**Which share of Ta replaced by Nb gives Ta (bcc) the wanted mean nearest-neighbour distance**

At which share of Ta replaced by Nb does the mean nearest-neighbour distance of Ta (bcc) reach 2.8718 Å, within 0.0005 Å? We answer this with PBE calculations in VASP. Settings available for runs: 0, 25, 50, 75 and 100 %. Intermediate values are not covered.

At 75 %, the calculation gives 2.8672 Å.

That is too low, and one run does not show which way to go, so a second run is made at 25 %. It gives 2.8720 Å. This matches the target of 2.8718 Å within tolerance. The search stops after two runs.